A screen of crystals that contain lithium for a chosen minimum direct gap

To find a crystal with a minimum direct gap of 3.7 eV (tolerance 0.2 eV) among 9 crystals that contain lithium, we calculated candidates individually with HSE06@PBE in GPAW 26.7.0. The crystal structures used here had previously been relaxed with PBEsol. For every candidate, the mean atomic mass is available beforehand, as listed below.

| candidate | mean atomic mass (u) |
|---|---|
| Li2SnO3 (Cmc2_1) | 30.1 |
| Li4Hg2SiGeO8 (Pm) | 41.1 |
| Li3AgH8N4 (I-4) | 12.0 |
| Li6MgCl8 (Fm-3m) | 23.3 |
| Li2GePbTe4 (I-4) | 100.5 |
| LiBO2 (I-42d) | 12.4 |
| LiHf2GaO6 (Pmm2) | 53.0 |
| LiGaO2 (R-3m) | 27.2 |
| Li2H2SeO5 (P2_1) | 17.5 |

The choice of the next candidate was based on earlier results for crystals that contain lithium, in which a higher mean atomic mass mostly accompanies a smaller minimum direct gap. The first candidate, Li4Hg2SiGeO8, gives a minimum direct gap of 3.4 eV. Next, Li2SnO3 was chosen for its lower mean atomic mass of 30.1 u, since the previous value was too low. It yields 3.7 eV. No other candidates were needed, because this crystal meets the target of 3.7 eV within the tolerance.